Target: a minimum direct gap of 3.87 eV within 0.09 eV, among 11 crystals that contain vanadium. Each candidate is calculated in turn with PBE in CP2K. All calculations use structures relaxed earlier with r2SCAN.

The mean atomic mass of each candidate is already known:

| candidate | mean atomic mass (u) |
|---|---|
| TaNb2VO10 (Pm) | 41.3 |
| Ta2NbVO10 (Pm) | 47.6 |
| V2Zn3O8 (Cmce) | 32.8 |
| TaVO5 (Pm) | 44.6 |
| Na3VO4 (I-42m) | 23.0 |
| NbVO5 (Cm) | 32.0 |
| K3VO4 (I-42m) | 29.0 |
| Ta3VO10 (Pm) | 53.8 |
| Ta3VO10 (Amm2) | 53.8 |
| TaNb2VO10 (Amm2) | 41.3 |
| VCu3O4 (I-42m) | 38.2 |

Among crystals that contain vanadium, those with a higher mean atomic mass have mostly had a smaller minimum direct gap in earlier results, and the choice of candidates follows this.

Ta2NbVO10 comes first and gives 1.54 eV. Too low, hence a lower mean atomic mass. K3VO4, at 29.0 u, gives 3.81 eV. The result is within the tolerance, and this crystal is the one sought.